# Screening crystals of space group Cmce by mean nearest-neighbour distance

Which of 11 crystals of space group Cmce has a mean nearest-neighbour distance of 2.27 Å, to within 0.02 Å? We calculate the mean nearest-neighbour distance one candidate at a time with PBEsol in VASP 6.6.1. The mean atomic mass is already known for every candidate and is listed below.

\begin{tabular}{lr}
\hline
candidate & mean atomic mass (u) \\
\hline
Li3InO2 & 27.9 \\
CoGe2 & 68.1 \\
Ba2PtH6 & 52.9 \\
LaSeO & 78.0 \\
MgHfO3 & 50.2 \\
SrSiN2 & 35.9 \\
LaSO & 62.3 \\
LaTeO & 94.2 \\
CuO & 39.8 \\
BaSiN2 & 48.4 \\
La2Ni3 & 90.8 \\
\hline
\end{tabular}

Earlier results for crystals of space group Cmce show that those with a higher mean atomic mass mostly have a larger mean nearest-neighbour distance. This guides the choice of candidates.

The search begins with Li3InO2. Its calculated mean nearest-neighbour distance is 1.98 Å.

Since the value is too low, we move to Ba2PtH6, which has a higher mean atomic mass (52.9 u). The result is 2.09 Å.

A straight line through the last two points reaches the target at a mean atomic mass near 93.8 u. The best match left is LaTeO, with a mean atomic mass of 94.2 u, which gives 2.55 Å.

A linear estimate from the last two results places the target near a mean atomic mass of 69.1 u. The closest remaining candidate is CoGe2, with 68.1 u. It gives 2.44 Å.

We need a lower value, so we choose LaSO with its lower mean atomic mass of 62.3 u. It gives 2.28 Å.

So this is the crystal that matches the target of 2.27 Å, and the search ends.